### Searching films with (100) faces for a target electron affinity

Which of 15 films with (100) faces has an electron affinity of 2.442 eV, within 0.100 eV? The electron affinity is calculated with PBEsol+D3 in SIESTA, one candidate at a time. All structures used here come from an earlier relaxation with PBEsol. Earlier calculations give the following values of band gap for the candidates.

```
candidate	crystal structure	film	band gap (eV)
Cd5Te3Se2(100)	I-4m2	4.5 Å	2.00
AlB2N3(100)	I-4m2	6.8 Å	1.40
AlGaInSb3(100)	Imm2	8.9 Å	0.70
Na2MgCl4(100)	Pbam	17.2 Å	4.10
MgSiN2(100)	Pna2_1	10.6 Å	2.25
MgZn4S5(100)	I-4	12.8 Å	1.71
GaInO3(100)	C2/m	12.7 Å	1.73
CuBiS2(100)	Pnma	15.4 Å	0.27
ZnGeN2(100)	Pna2_1	13.6 Å	1.18
ZnCd2SeS2(100)	I-4m2	8.1 Å	1.74
NaLiAl2Se4(100)	C222_1	9.1 Å	1.19
AlGaAg2As2I2(100)	C2	6.1 Å	1.24
Si2GeN4(100)	P2_1/m	13.5 Å	1.28
CaCdF4(100)	C2/m	18.7 Å	4.35
Ga2AsP(100)	P-4m2	5.9 Å	0.15
```

The choice is guided by a trend seen earlier for films with (100) faces. Those with a larger band gap mostly show a smaller electron affinity.

The first candidate is AlGaAg2As2I2(100), with an electron affinity of 3.492 eV.

Above the target. Next is MgSiN2(100), with a band gap of 2.25 eV, which is larger. The calculation gives 2.416 eV.

This crystal is the one that was looked for, so the search stops here.